### Picking one of the crystals of space group P3m1 by its refractive index

The question here is which of 10 crystals of space group P3m1 has a refractive index of 2.45, within 0.03, where the refractive index is calculated with r2SCAN in the unnamed code one candidate at a time.

We start from the minimum direct gap of each candidate, which earlier calculations provide, as shown in the following table.

| candidate | minimum direct gap (eV) |
|---|---|
| ZnS | 2.72 |
| ScAl2N3 | 3.34 |
| Zn3PbS4 | 1.50 |
| YGa2N3 | 1.79 |
| Zn2CdTe3 | 1.34 |
| MgCdS2 | 2.49 |
| AlGa2As2P | 1.55 |
| MgCdTe2 | 1.84 |
| Mg8Se3S5 | 3.38 |
| MgCdSe2 | 1.91 |

The choice is guided by a pattern seen in earlier results for crystals of space group P3m1: a larger minimum direct gap mostly comes with a lower refractive index.

1. A first calculation for Mg8Se3S5 gives a refractive index of 1.99.
2. Because the result is too low, we choose MgCdS2 next, whose minimum direct gap of 2.49 eV is smaller. Its value is 2.12.
3. Below target. A candidate with a smaller minimum direct gap is taken: YGa2N3, minimum direct gap = 1.79 eV, giving 2.55.
4. The linear estimate from the last two results is a minimum direct gap of about 1.95 eV, so we take MgCdSe2, whose minimum direct gap of 1.91 eV is nearest among those left. It gives 2.27.
5. Below target. The next choice is MgCdTe2, with a smaller minimum direct gap of 1.84 eV. Its result is 2.45.

This crystal meets the tolerance, and the search closes after five runs.